## Finding the biaxial strain in the (0001) plane that gives Ru2B3 (P6_3/mmc) the wanted density

I looked for the biaxial strain in the (0001) plane at which Ru2B3 (P6_3/mmc) has a density of 8.31 g/cm³, allowing 0.01 g/cm³ either way, using PBEsol in the unnamed code. As it stands, we can compute results at -1, -0.5, 0, +0.5 and +1 % and at no other settings.

The first run, at +0.5 %, gave 8.37 g/cm³.

With the result too high, I relied on the fact that stretching a crystal usually lowers its density. That points towards +1 %, which gave 8.31 g/cm³. As this is within the tolerance, no further runs were needed. The search took two runs in total.